### Finding the pressure that gives CO2 (rutile) the wanted change in volume per atom

Here the target is a change in volume per atom of -4.924 % for CO2 (rutile), within 0.400 %, and the quantity we vary is the pressure. Calculations are done with SevenNet-l3i5+D3(BJ) in SevenNet. Keep in mind that calculations are available only at 0.5, 1, 1.5 and 2 GPa, so the answer has to be one of these settings.

The first run, at 2 GPa, gives -13.115 %. A value that is too low at an extreme setting leaves only one direction open. Accordingly, 1.5 GPa was examined next, and it gave -11.136 %. We moved in the right direction but fell short, so the next run is at 1 GPa, further on. It gives -8.575 %. Fitting a straight line to the last two results suggests 0.29 GPa. Rounding to the nearest available setting, we run 0.5 GPa and get -5.080 %. That is within the tolerance, which ends the search after four runs.